**Screening of crystals of space group I4_1md for a specified formation energy**

Among 12 crystals of space group I4_1md, a crystal with a formation energy of -1.4541 eV/atom, within 0.1000 eV/atom, was sought by calculating the formation energy of one candidate after another with PBEsol in VASP.

For each candidate, the volume per atom had already been calculated. These values are as follows.

| candidate | volume per atom (Å³) |
|---|---|
| TaWO4 | 11.4 |
| BaPdTe | 28.3 |
| TiTaO4 | 11.1 |
| HfVO4 | 11.0 |
| ZrRuO4 | 11.5 |
| TiAlGa | 15.3 |
| Ga2TeS2 | 25.1 |
| LaAlPb | 27.2 |
| CaPdTe | 24.4 |
| SrPdTe | 26.3 |
| LiVF4 | 10.7 |
| V2SeO2 | 14.3 |

Among crystals of space group I4_1md, a larger volume per atom has in earlier results mostly gone with a higher formation energy, which served as a guide in choosing the next candidate.

The first candidate is SrPdTe, whose formation energy comes out as -1.1214 eV/atom. This is too high, so a crystal with a smaller volume per atom is taken next: CaPdTe, with a volume per atom of 24.4 Å³. It gives -1.0274 eV/atom. With CaPdTe, the result moved away from the target despite the rule of thumb, a sign that the volume per atom does not account for everything. As the value is above the target, TiAlGa is chosen next for its smaller volume per atom of 15.3 Å³, and it gives -0.4808 eV/atom. Against the general tendency, TiAlGa lies further from the target, indicating that other factors besides the volume per atom play a part. Since the value exceeds the target, the next candidate is LiVF4, whose volume per atom is smaller at 10.7 Å³. Its result is -2.8956 eV/atom. The straight line connecting the two most recent results reaches the target at a volume per atom of about 13.4 Å³, so V2SeO2, with 14.3 Å³, is calculated next. It gives -1.5229 eV/atom. This crystal is therefore the one that was sought, and the search ended there.